For 10 films that contain silicon, the ionisation energy is not yet known. The crystal that reaches 4.87 eV, within 0.08 eV, is located by calculating the candidates successively with r2SCAN in the unnamed plane-wave code. Listed below is the band gap of each candidate, as found in earlier calculations.

```
candidate,crystal structure,film,band gap (eV)
Si2N2O(110),Cmc2_1,14.1 Å,4.33
Si7C(010),Cm,3.6 Å,0.83
Si3SnCl(100),–,"13 Å, H-capped, Cl at the surface",0.99
LiSiNO(100),Pca2_1,5.2 Å,4.03
CuSiAsS(11-20),R3m,7.5 Å,0.65
ZnSiO3(11-20),R-3,7.1 Å,3.55
WMoSi2C4(11-20),P3m1,7.7 Å,0.16
CdSiP2(110),I-42d,10.0 Å,1.25
Si2GeSn(11-20),R3m,"8.1 Å, H-capped",1.33
SiGe2Sn(100),Pmn2_1,"6.2 Å, H-capped",1.64
```

The selection is guided by a trend found earlier for films that contain silicon: those with a larger band gap tend to have a higher ionisation energy. Starting with CuSiAsS(11-20), one obtains an ionisation energy of 5.35 eV. As the result exceeds the target, the next candidate should have a smaller band gap. WMoSi2C4(11-20), with 0.16 eV, gives 4.83 eV. The search thus ends with this crystal, whose value matches the target of 4.87 eV within the tolerance.